The task is set for CsAu (CsCl type). At which share of Cs replaced by K does its mean nearest-neighbour distance come to 3.4806 Å, within 0.0200 Å? Calculations with r2SCAN in GPAW 26.7.0 are used to answer this. Only the settings 0, 25, 50, 75 and 100 % are available for runs.

First, 50 % is tried. It gives 3.5769 Å.

This is too high. From one run, the direction is not known. So a second run is made at 0 %. It gives 3.7101 Å.

By a linear estimate, about 86 % is needed. This is rounded to 75 %. There, 3.4942 Å is obtained.

This is within the tolerance, and the search ends.

For reference, the runs are tabulated below in the sequence in which they were performed.

```
share replaced (%)  mean nearest-neighbour distance (Å)
50                                               3.5769
0                                                3.7101
75                                               3.4942
```